The band gap of MgZn2CdSe4 (P-42m) is to be brought to 1.00 eV, within 0.02 eV, by choosing the biaxial strain in the (110) plane. PBE+D3(BJ) calculations in GPAW 26.7.0 are used. The geometries come from an earlier relaxation with PBE. Calculations are available only at 0, +0.8, +1.6 and +2.4 %.

At 0 %, the first result is 1.21 eV. A result that is too high at an extreme setting leaves settings on one side only. The search therefore continued with +0.8 %. This run gave 1.13 eV. The last two runs define a straight line. It meets the target at about +2.10 %. The next run is at +2.4 %, the nearest setting. The result is 0.96 eV. The runs at +0.8 % and +2.4 % enclose the target. The next run, at +1.6 %, gives 1.05 eV. The search ended without a suitable setting. The settings +1.6 % and +2.4 % are neighbours, and the target lies between their results. Neither result is within the tolerance. The closest is +2.4 %, with 0.96 eV. Linear interpolation places the target of 1.00 eV at about +2.04 %.